**Choosing the share of W replaced by Mo that gives WC (WC type) a wanted product of resistivity and mean free path**

The question here is at which share of W replaced by Mo the product of resistivity and mean free path of WC (WC type) reaches 26.3 ×10⁻¹⁶ Ω m², within 0.1 ×10⁻¹⁶ Ω m², and we answer it with PBE calculations in GPAW 26.7.0. We're limited here, because the only settings available for a run are 0, 33.3, 66.7 and 100 %.

Our opening run at 100 % yields 16.6 ×10⁻¹⁶ Ω m². An extreme setting was tried first, and its value is too low. The search therefore moves to the remaining side, starting with 33.3 %, which yields 26.0 ×10⁻¹⁶ Ω m². The step was in the right direction but too small. At 0 %, further on, we get 26.5 ×10⁻¹⁶ Ω m². No available setting reaches the target. Between 0 % and 33.3 %, which are neighbours, the results straddle 26.3 ×10⁻¹⁶ Ω m² without either landing within the tolerance. The closer result belongs to 0 %, at 26.5 ×10⁻¹⁶ Ω m², and if we draw a straight line between the two points, the target falls at about 13 %.

Putting it all in one place, the table shows the runs from above in the same order as they were carried out.

```
share replaced (%)  resistivity × mean free path (×10⁻¹⁶ Ω m²)
100                                                       16.6
33.3                                                      26.0
0                                                         26.5
```